## Screening crystals of space group Pmmm for a specified density of states near the Fermi level

The task is to find, among 9 crystals of space group Pmmm, a crystal with a density of states near the Fermi level of 0.308 states/eV per atom within 0.020 states/eV per atom. We use r2SCAN+rVV10 in VASP 6.6.1 and treat the candidates one by one. We take the crystal structures from relaxations carried out beforehand with PBEsol.

Each candidate comes with a known mean atomic mass, listed here.

| candidate | mean atomic mass (u) |
|---|---|
| HfNbSi2 | 82 |
| SrCaMn2O5 | 35 |
| Zr4CN3 | 52 |
| AlFePtRh | 95 |
| FeNi2Pt | 92 |
| Mn2AlCu | 50 |
| Ti2BrNF2 | 38 |
| SrCaCr2O5 | 35 |
| AlCuRe2 | 116 |

Earlier results for crystals of space group Pmmm show that those with a higher mean atomic mass mostly have a higher density of states near the Fermi level. This guides the choice of candidates.

1. A first calculation, for AlFePtRh, returns 0.608 states/eV per atom.
2. Too high a value calls for a lower mean atomic mass. With 52 u, Zr4CN3 fits, and its calculation yields 0.301 states/eV per atom.

Here the result agrees with the target of 0.308 states/eV per atom, which identifies this crystal as the one sought.